It is to be determined at which biaxial strain in the (0001) plane a mean nearest-neighbour distance of 1.9154 Å ± 0.0010 Å is obtained for GaAlN2 (P3m1). PW91 calculations are run in GPAW for this. The runs are restricted to -1.5, -0.75, 0, +0.75 and +1.5 %.

The first run is made at +0.75 %, and 1.9322 Å is obtained.

Because stretching a crystal usually moves its atoms apart, a value that is too high indicates on which side the next setting should lie. The setting −0.75 % was taken and yielded 1.9208 Å.

A straight line through the last two runs reaches the target at about −1.46 %. The nearest available setting, −1.5 %, gives 1.9150 Å.

The target of 1.9154 Å is reached within the tolerance. No further settings were tried.